The question was at which pressure the lattice parameter a of NbWMo (P3m1) would reach 4.532 Å, within 0.002 Å, and we answered it with PBE calculations in CP2K. Only the settings 0, 2, 4 and 6 GPa are admissible for the calculations.

At 4 GPa, the starting point, the calculation gave 4.509 Å.

At this point the value was too low. We knew that pressure usually shortens the lattice parameters, so we moved to 0 GPa, which gave 4.533 Å.

So we had hit the target within the tolerance and stopped.